Among 13 crystals that contain tin, which one has a band gap of 2.7 eV, within 0.1 eV? To answer this, we calculate the band gap with PBE in GPAW, one candidate after another. A prior relaxation with r2SCAN provided the crystal structures.

The mean atomic mass requires no new calculation. The table shows it for every candidate.

| candidate | structure | mean atomic mass (u) |
|---|---|---|
| Si4GeSn2PbO16 | Cm | 37 |
| HfSnPb2O6 | P4mm | 81 |
| SnCN2 | R-3m | 40 |
| Si14GeSn | P-42m | 37 |
| Si3Ge4Sn | Pmm2 | 62 |
| HfSi2SnO8 | Imm2 | 40 |
| ZrSnO4 | C2 | 46 |
| InSn | P4/mmm | 117 |
| CdSnO2 | P4/nmm | 66 |
| Ge4SnPb3 | I-42m | 129 |
| Hf2SiSnO8 | I-4m2 | 53 |
| SiGe4Sn | P3m1 | 73 |
| CsSnBr3 | cubic perovskite | 98 |

Earlier results suggest a rule that holds for crystals that contain tin. Where the mean atomic mass is higher, the band gap is mostly smaller. We follow this rule in choosing candidates.

The starting candidate is HfSi2SnO8. The value obtained is 3.0 eV. The value is too high. A higher mean atomic mass is called for, so ZrSnO4 comes next (46 u). The result is 2.7 eV. For ZrSnO4, the result of 2.7 eV is acceptable. The search is complete.